The aim of this search is to identify, among 15 crystals that contain gallium, one whose effective electron mass equals 0.078 mₑ to within 0.010 mₑ. Each candidate was calculated individually with VASP 6.6.1 at the LDA level.

Each candidate's minimum direct gap is already known from earlier calculations, and the values are tabulated as follows.

```
candidate    structure  minimum direct gap (eV)
YGa5N6            P3m1                      1.8
LuAlGa2S6           R3                      1.2
ScAlGa2O6           Cm                      3.5
AlGaAg2Te4         I-4                      0.7
Al2GaInN4        P-42m                      2.1
Sc2AlGa2N5         R3m                      1.3
AlGa4As5           R3m                      0.7
Lu2ScGaS6        P-6m2                      0.6
ScGa2PO7            Cm                      4.1
Ba2GaInO4F2     I4/mmm                      1.4
Al2GaInS6           R3                      1.8
YAlGaN3           P3m1                      1.3
GaAs          wurtzite                      0.5
Ga3InAs2P2        Amm2                      0.5
Ga2InN3          I-4m2                      0.8
```

The choice of the next candidate draws on earlier results for crystals that contain gallium, in which a larger minimum direct gap was mostly accompanied by a larger effective electron mass.

The first calculation, for Ga3InAs2P2, yields an effective electron mass of 0.055 mₑ.

This is too low, so a crystal with a larger minimum direct gap was chosen next: AlGaAg2Te4, with a minimum direct gap of 0.7 eV. It gives 0.071 mₑ.

The search thus ends with this crystal, whose value agrees with the target of 0.078 mₑ within the tolerance.